How strain along [001] under uniaxial stress controls the uniaxial stress of NiWO4 (P2/c)

Calculations in VASP with PBEsol are used here. They should find the strain along [001] under uniaxial stress at which NiWO4 (P2/c) reaches a uniaxial stress of 3.4 GPa, within 0.4 GPa. For this search, the available settings are -1.5, -0.75, +0.75 and +1.5 %. Values in between cannot be calculated.

The search begins at -1.5 %, with a result of -3.6 GPa.

We know that more stretching needs more tensile stress. The current value is too low. This points to +0.75 % as the next setting. The result is 1.8 GPa.

The linear estimate from the last two runs is +1.42 %. Nearest to that is +1.5 %, which gives 3.6 GPa.

It meets the tolerance. In total the search took three runs.

Below, the same runs are shown as a table, from first to last.

```
strain (%)  uniaxial stress (GPa)
-1.5                         -3.6
0.75                          1.8
1.5                           3.6
```